The pressure at which the density of Si (diamond) equals 2.414 g/cm³, to within 0.005 g/cm³, is found by calculations in VASP 6.6.1 with PBEsol. Runs can be carried out at 0, 1, 2 and 4 GPa and at no other setting.

A first calculation at 0 GPa returns 2.324 g/cm³. The value so far is too low. Since pressure raises the density, the next run uses 1 GPa. It gives 2.348 g/cm³.

A straight line through the last two runs reaches the target at about 3.8 GPa. The nearest available setting is 4 GPa, which gives 2.417 g/cm³. This meets the target 2.414 g/cm³ within the tolerance. The search ends, having taken three runs.

The table below collects every run described so far, in the sequence in which they were performed.

| pressure (GPa) | density (g/cm³) |
|---|---|
| 0 | 2.324 |
| 1 | 2.348 |
| 4 | 2.417 |